Which pressure gives SiC (P6_3mc) the lattice parameter a we want?

The task is to find the pressure at which SiC (P6_3mc) has a lattice parameter a of 3.032 Å, within 0.003 Å, using PET-MAD-S 1.6+D3(BJ) calculations in UPET 0.3.1. The calculations can only be run at a fixed set of settings: 0, 4, 8 and 12 GPa.

The first run, at 4 GPa, gives 3.051 Å.
The result so far is too high, and physics points the way: pressure usually shortens the lattice parameters. Moving accordingly to 12 GPa gives 3.018 Å.
Drawing a straight line through the last two results points to roughly 8.6 GPa. The closest setting on offer, 8 GPa, yields 3.034 Å.
Close enough: the search is complete.

All the runs mentioned so far appear in the table below, listed in the order in which they were made.

| pressure (GPa) | a (Å) |
|---|---|
| 4 | 3.051 |
| 12 | 3.018 |
| 8 | 3.034 |